The question here is which of 8 crystals that contain carbon has an elastic constant C33 of 725.05 GPa, to within 10.00 GPa. We calculate the elastic constant C33 for one candidate at a time with PBEsol in ABINIT.

Earlier calculations give the following formation energies for the candidates.

| candidate | structure | formation energy (eV/atom) |
|---|---|---|
| SiC | P-6m2 | -0.0921 |
| HfTa2C3 | I4/mmm | -0.8142 |
| TiTaCN | P4/mmm | -1.2840 |
| Hf2TaC3 | P-3m1 | -0.9364 |
| Hf2TiC3 | P-3m1 | -0.9448 |
| ZrTaCN | P4/mmm | -1.2562 |
| TiSiC2 | R3m | -0.0771 |
| Sc4C3 | R-3m | -0.3325 |

In earlier work on crystals that contain carbon, the elastic constant C33 has generally been lower where the formation energy is higher, so we pick candidates with that in mind. The first candidate is SiC, and its elastic constant C33 comes out as 534.55 GPa. Too low, then, so we look for a lower formation energy and pick HfTa2C3 (-0.8142 eV/atom). The result is 706.55 GPa. The linear estimate from the last two results is a formation energy of about -0.8919 eV/atom. The closest remaining candidate is Hf2TaC3, at -0.9364 eV/atom, which gives 537.20 GPa. For Hf2TaC3, the result moves away from the target, which the rule of thumb did not lead us to expect. Other factors besides the formation energy must play a part, so the search goes on. Since the value is too low, a crystal with a lower formation energy comes next. That is TiTaCN, at -1.2840 eV/atom, and it yields 731.30 GPa. That makes this the crystal we were after, and the search is complete.